**Screening crystals that contain gallium by band gap**

Which of 8 crystals that contain gallium has a band gap of 1.5 eV, to within 0.1 eV? The band gap is calculated with PBE+D2 in Quantum ESPRESSO 7.5, one candidate at a time. Crystal structures were relaxed with PBE before these calculations. The candidates, with their known mean atomic mass:

```
candidate     structure  mean atomic mass (u)
AlGaIn2Se6           R3                    80
GaIn3N4          P6_3mc                    59
GaIn2AsP2          Imm2                    73
Sc2Al3GaN6         C2/m                    27
Sc2GaInN4         P-42m                    41
Ga3In2Sb2As3         Cm                    91
Y2GaInN4          P-42m                    52
Al2GaAsP2          Imm2                    43
```

Earlier results suggest a rule for crystals that contain gallium. Those with a higher mean atomic mass mostly show a smaller band gap, and the next candidate is picked accordingly.

1. Starting with Sc2Al3GaN6, the result is 1.7 eV.
2. Above the target, so the search moves to a higher mean atomic mass. Sc2GaInN4, with 41 u, gives 1.5 eV.

That result meets the target of 1.5 eV, and the search stops after two runs.